## Tuning the transverse strain of CdHgSeS (P3m1) through the strain along [0001] under uniaxial stress

The aim of this part of the work was to locate the strain along [0001] under uniaxial stress for which the transverse strain of CdHgSeS (P3m1) equals -0.517 % within a tolerance of 0.050 %. The calculations were carried out with PBEsol in VASP. Since runs are possible only at -1.6, -0.8, +0.8 and +1.6 %, the answer is restricted to these values.

We began at +0.8 %, where the calculation yields -0.254 %. It is known that a crystal that is stretched in one direction usually shrinks across it. As the current result was too high, this pointed to +1.6 % as the next setting, and the run there gave -0.501 %. This is close enough to the target of -0.517 % to fall within the tolerance, which ended the search.